## Screening crystals of space group Fm-3m by density of states near the Fermi level

The question: which of 10 crystals of space group Fm-3m has a density of states near the Fermi level of 0.12 states/eV per atom, within 0.03 states/eV per atom? The density of states near the Fermi level is calculated with HSE06 in the unnamed code, one candidate at a time.

Previous calculations already give one property for each candidate. That property is the mean nearest-neighbour distance. The table shows it.

| candidate | mean nearest-neighbour distance (Å) |
|---|---|
| Mg2Sc6O | 2.443 |
| KBaV2O6 | 2.076 |
| TiRh7 | 2.679 |
| NiCu7 | 2.550 |
| Zn2Ni6C | 2.004 |
| Nb3Mo | 2.808 |
| Cu7Rh | 2.586 |
| In2Ni6C | 2.054 |
| TiMo3 | 2.709 |
| TiIr7 | 2.708 |

For crystals of space group Fm-3m, mean nearest-neighbour distance and density of states near the Fermi level tend to rise together. A larger mean nearest-neighbour distance mostly means a higher density of states near the Fermi level. This trend steers the search.

First candidate: KBaV2O6, with a density of states near the Fermi level of 0.18 states/eV per atom. Above the target, so we move to a smaller mean nearest-neighbour distance. Zn2Ni6C (2.004 Å) yields 0.10 states/eV per atom. With 0.10 states/eV per atom, Zn2Ni6C reaches the target of 0.12 states/eV per atom. The search ends after two runs.